To see where the minimum direct gap of HfPtS4 (P2/m) comes to 0.803 eV within 0.010 eV, I varied the biaxial strain in the (100) plane and calculated each case with PBE in Quantum ESPRESSO. I should mention that the geometries were relaxed beforehand with PBE+D3(BJ). Runs are possible only at -3.6, -2.4, -1.2 and 0 %.

The first calculation was at 0 %. It came out at 0.917 eV.
The value from my first run was too high, and that run had used the last setting available in that direction. That left one side only, so I tried -1.2 % and got 0.880 eV.
The last two runs, joined by a straight line, point to about -3.7 %. I went with -3.6 %, the closest I could do, which gave 0.767 eV.
From a linear estimate based on the last two results, the target should lie near -2.8 %. I ran the closest available setting, -2.4 %, and got 0.829 eV.
I could not find a setting within the tolerance. The target, 0.803 eV, lies between what I got for -3.6 % and for -2.4 %, which are next to each other in the list. -2.4 % is closer, with 0.829 eV, and linear interpolation suggests the target would be reached near -2.9 %.